### A crystal with the target electron affinity among films with (110) faces

Which of 10 films with (110) faces has an electron affinity of 2.876 eV, within 0.090 eV? To answer this, I calculated the electron affinity of one candidate after another with r2SCAN in VASP. The band gap of each candidate is known from earlier calculations and is listed below.

```
candidate        crystal structure    film  band gap (eV)
MgPb2Te2Se(110)               I4mm   6.3 Å            1.0
SrSe(110)                rock salt   8.8 Å            2.5
SrS(110)                 rock salt  16.9 Å            2.5
HgTe(110)              zinc blende   6.9 Å            1.0
AlN(110)               zinc blende   7.8 Å            2.8
SrCaPCl(110)                P4/mmm  12.1 Å            1.0
Ba2S3(110)                  I4_1md   6.2 Å            2.0
CuI(110)               zinc blende  19.0 Å            1.9
AlAs(110)              zinc blende   8.1 Å            1.5
NbVO4(110)                  I4_1md   7.0 Å            0.5
```

I picked the next candidate using a trend seen in earlier results for films with (110) faces, where those with a larger band gap mostly have a smaller electron affinity.

Starting with MgPb2Te2Se(110), I obtain 3.715 eV.

To bring the result down, I turned to AlAs(110), which has a larger band gap of 1.5 eV. Its result is 4.144 eV.

Against the rule of thumb, AlAs(110) moved the result away from the target. The band gap evidently does not determine the outcome alone, and the search continued. To bring the result down, I turned to SrSe(110), which has a larger band gap of 2.5 eV. Its result is 1.909 eV.

A straight line through the last two results puts the target at a band gap of about 2.1 eV. Of the remaining candidates, Ba2S3(110) comes nearest (2.0 eV), and it gives 2.097 eV.

To raise the result, I turned to CuI(110), which has a smaller band gap of 1.9 eV. Its result is 2.938 eV.

That is within the tolerance of the target, and I stopped the search at this crystal.